Among 10 crystals of space group R-3m, we looked for one with a maximum zone-centre phonon frequency without LO shift of 2209.2 cm⁻¹, within 10.0 cm⁻¹. The maximum zone-centre phonon frequency without LO shift was calculated with MACE-MPA-0+D3(BJ) in MACE 0.3.16, candidate by candidate.

For each candidate, the mean atomic mass was known in advance. The table gives it.

\begin{tabular}{lr}
\hline
candidate & mean atomic mass (u) \\
\hline
Li7Au2N3 & 40.4 \\
Y2AlIn2N5 & 50.4 \\
MgGeN2 & 31.2 \\
Li7Ag2N3 & 25.5 \\
LiTaN2 & 54.0 \\
Li7Cu2N3 & 18.1 \\
CuInS2 & 60.6 \\
NaN3 & 16.3 \\
Cs2MgS2O6 & 40.9 \\
ZrHf3O8 & 62.9 \\
\hline
\end{tabular}

The choice followed earlier results for crystals of space group R-3m. In these, the maximum zone-centre phonon frequency without LO shift was mostly lower where the mean atomic mass was higher.

The first candidate was Li7Ag2N3. Its maximum zone-centre phonon frequency without LO shift came out as 743.8 cm⁻¹. Below the target. A crystal with a lower mean atomic mass was needed. We took NaN3 (16.3 u), which gave 2214.1 cm⁻¹. The crystal matched the target. We stopped here.